How the biaxial strain in the (001) plane controls the density of TiN (rock salt)

The task is to find the biaxial strain in the (001) plane at which TiN (rock salt) has a density of 5.07 g/cm³, to within 0.02 g/cm³, using calculations with RPBE in SIESTA. The calculations in this exercise can only be run at the following settings: -2, -1, 0, +1 and +2 %.

The first calculation, at 0 %, yields 5.24 g/cm³.

Our current result is too high, and we know that stretching a crystal usually lowers its density. This tells us which side of the range to search, and the next run, with +2 %, gives 5.08 g/cm³. That is close enough to the target of 5.07 g/cm³, and the search stops after two runs.